We want the pressure at which Na2SeO (P-6m2) has a lattice parameter c of 9.16 Å, to within 0.05 Å. To find it we run BLYP in SIESTA at several settings. Only 0, 2.5, 5 and 10 GPa are available as settings for a run.

Starting point: 0 GPa, which gives 10.07 Å. The current result is too high. It helps to recall that pressure usually shortens the lattice parameters. Following that, we moved to 5 GPa, with a result of 9.46 Å.

Right direction, too small a step. So we continue to 10 GPa and get 9.13 Å. That meets the target of 9.16 Å within the tolerance, so no further runs are needed. If we interpolate between the runs, the setting for exactly 9.16 Å comes out near 9.55 GPa.

The runs described above are listed below in the order in which they were made.

| pressure (GPa) | c (Å) |
|---|---|
| 0 | 10.07 |
| 5 | 9.46 |
| 10 | 9.13 |